One by one, 14 crystals that contain caesium can be calculated with revPBE in FLEUR. The question is which of them has a band gap of 2.47 eV, within 0.20 eV. Before these calculations, the crystal structures were relaxed with PBEsol. The following table lists the known mean atomic mass of each candidate.

```
candidate           structure  mean atomic mass (u)
CsRbF2                 P4/mmm                 64.09
CsPbBr3      cubic perovskite                115.96
Cs2Pt                P6_3/mmc                153.63
CsBi2             cubic Laves                183.62
CsGeI2Br               P4/mmm                107.85
CsNaF2                 P4/mmm                 48.47
CsRbY2Cd2N4              P222                 67.70
Cs4HfTiCl12              R-3m                 65.74
Cs2LiYCl6               Fm-3m                 57.44
Cs2NaInCl6              Fm-3m                 61.63
CsTlF2                 P4/mmm                 93.82
CsAgF2                 P4/mmm                 69.69
CsB3H3                  Fm-3m                 24.05
Cs2AgSbCl6              Fm-3m                 70.81
```

The search is guided by earlier results for crystals that contain caesium, in which a higher mean atomic mass usually came with a smaller band gap.

The search starts with Cs2AgSbCl6, whose band gap turns out to be 1.27 eV. Since the result is too low, the search turns to Cs2LiYCl6, whose mean atomic mass is lower at 57.44 u. Its result is 5.03 eV. A linear estimate from the last two results points to a mean atomic mass near 66.54 u. The closest remaining candidate is Cs4HfTiCl12, with 65.74 u, and its result is 2.44 eV. The value lies within the tolerance, which makes this crystal the answer to the search.